## Pressure and the lattice parameter b of Ga3Pt5 (Cmmm)

Using Quantum ESPRESSO with PBE, runs for Ga3Pt5 (Cmmm) at different values of pressure are made until the lattice parameter b comes within 0.0080 Å of 7.9659 Å. Of all possible settings, only 0, 5, 10 and 15 GPa can be used in a run.

Run 1, at 0 GPa, comes out at 8.0797 Å. With the value too high and the fact that pressure usually shortens the lattice parameters, 10 GPa is the next setting to run. It yields 7.9617 Å. That is within tolerance, so the search stops here.